Calculations with PET-OMat-S, performed in UPET 0.3.1, were used to establish at which pressure the isotopically pure lattice thermal conductivity at 300 K of SrCl2 (fluorite) came to 5.02 W/(m K) within a tolerance of 0.20 W/(m K). Runs were possible only at the following settings: 0, 1.5, 3 and 4.5 GPa.

The first run, at 3 GPa, gave 3.99 W/(m K). The value was below the target. To establish the direction of change, a second run was made at 0 GPa, and it gave 1.96 W/(m K). A linear estimate from the last two runs placed the target near 4.5 GPa. The run was made at the closest available setting, 4.5 GPa, and gave 5.00 W/(m K). This value satisfied the tolerance set for the target, and the search finished after three runs in total.

The runs described above are listed below in the order in which they were made.

```
pressure (GPa),"lattice thermal conductivity at 300 K, single isotopes (W/(m K))"
3,3.99
0,1.96
4.5,5.00
```